**Setting the strain normal to the plane of In5Sn (R32) by varying the biaxial strain in the (0001) plane**

In this section I look for the biaxial strain in the (0001) plane that brings the strain normal to the plane of In5Sn (R32) to −1.1 %, within 0.3 %, with calculations done in the unnamed plane-wave code at the PBEsol level. Only the settings -2, -1, +1 and +2 % were available for the runs.

The first run, at +2 %, gives −2.4 %.

Physics gives a clear hint here: a crystal that is stretched in a plane usually gets thinner across it. With the value too low, the next setting to try was +1 %, and it produced −1.2 %.

Since this result lies within the tolerance, the search was complete after two runs.